We want to find the pressure at which H3SeC4 (P2_1/c) has a density of 2.608 g/cm³, give or take 0.030 g/cm³. To get there, we run r2SCAN+D3(BJ) in the unnamed plane-wave code. We can only run it at 0, 1.5, 3 and 6 GPa, so those are the settings to pick from.

Starting at 0 GPa, we get 2.244 g/cm³. The value so far is too low, and we know that pressure raises the density. That points us to 3 GPa, which gives 2.612 g/cm³. This result meets the target within the tolerance, and with two runs made, we're finished. To hit 2.608 g/cm³ exactly, interpolation between the runs suggests about 2.97 GPa.